A density of 8.65 g/cm³, within 0.01 g/cm³, was sought for TiRh (P4/mmm) by varying the strain along [001] under uniaxial stress. All runs were performed with PBEsol in VASP. Only the values -3, -1.5, 0, +1.5 and +3 % can be sampled in the calculations.

The calculation at 0 %, the first of the series, gave 8.68 g/cm³.

The result up to this point was too high. This, together with the fact that stretching a crystal usually lowers its density, led to +3 % being calculated next, and 8.62 g/cm³ was obtained.

A straight line through the last two runs reaches the target at about +1.5 %. The nearest available setting, +1.5 %, gave 8.65 g/cm³.

This lies within the tolerance, and the search was ended after three runs.